Screening crystals of two elements by maximum zone-centre phonon frequency without LO shift

The aim is to find, among 12 crystals of two elements, a crystal whose maximum zone-centre phonon frequency without LO shift comes to 191.17 cm⁻¹ within 10.00 cm⁻¹. The maximum zone-centre phonon frequency without LO shift of one candidate at a time is calculated with MACE-MPA-0 in MACE. The table below gives the mean atomic mass of each candidate, which was already known before the search began.

| candidate | structure | mean atomic mass (u) |
|---|---|---|
| SiGe | I-4m2 | 50 |
| TiMo2 | cubic Laves | 80 |
| NiCu2 | fluorite | 62 |
| PtRu | P4/nmm | 148 |
| ZrO2 | fluorite | 41 |
| AlIr3 | Cu3Au type | 151 |
| AlPt2 | I4/mmm | 139 |
| HgS | zinc blende | 116 |
| Ni3Pd | Pmmm | 71 |
| InFe5 | Cmmm | 66 |
| Li2S | antifluorite | 15 |
| VC | rock salt | 31 |

The choice of candidates followed a trend seen in earlier results for crystals of two elements, where a higher mean atomic mass mostly comes with a lower maximum zone-centre phonon frequency without LO shift.

1. For VC, the first crystal tried, the result is 467.87 cm⁻¹.
2. Since the value lies above the target, the search moves to a higher mean atomic mass and takes PtRu (148 u), which yields 189.51 cm⁻¹.

This crystal is therefore the one the search was looking for, found after two runs.